At which strain along [110] under uniaxial stress does Na2Zn2SeC (P4mm) reach a volume per atom of 18.43 Å³, within 0.02 Å³? I worked this out with PET-OMat-S calculations in UPET. The setup allows runs at -1.5, 0, +1.5 and +3 %, but not at any other setting.

The first run, at 0 %, gave 18.30 Å³. With the current value too low, and given that stretching a crystal usually gives it more volume, the sensible next step was +3 %. It produced 18.63 Å³. Drawing a straight line through the last two results puts the target near +1.2 %, so I went to the closest setting, +1.5 %, and got 18.43 Å³. Since that falls inside the tolerance, no further runs were needed. In total it took three runs.